Which of 9 crystals of two elements reaches a maximum zone-centre phonon frequency without LO shift of 101.21 cm⁻¹, within 10.00 cm⁻¹? To answer this, I computed the maximum zone-centre phonon frequency without LO shift of one candidate at a time with r2SCAN in GPAW.

The following table gives the previously calculated mean nearest-neighbour distance for each candidate.

```
candidate	mean nearest-neighbour distance (Å)
SiGe (Amm2)	2.386
SrSi2 (P4_332)	2.684
MnRu (CsCl type)	2.600
CuAu3 (Cu3Au type)	2.851
TaW (Cmmm)	2.779
SrSi2 (R-3m)	2.721
Au3Sn (Fm-3m)	2.934
InAs (rock salt)	2.841
HgTe (P6_422)	2.880
```

Among crystals of two elements, a larger mean nearest-neighbour distance has in earlier calculations mostly gone together with a lower maximum zone-centre phonon frequency without LO shift, and I relied on this to choose the next candidate.

I started the search with HgTe, whose maximum zone-centre phonon frequency without LO shift came out as 142.84 cm⁻¹. With the result too high, I selected Au3Sn, which has a larger mean nearest-neighbour distance of 2.934 Å. It yielded 96.25 cm⁻¹. This matches the target of 101.21 cm⁻¹ within the tolerance, so the search ended here after two runs.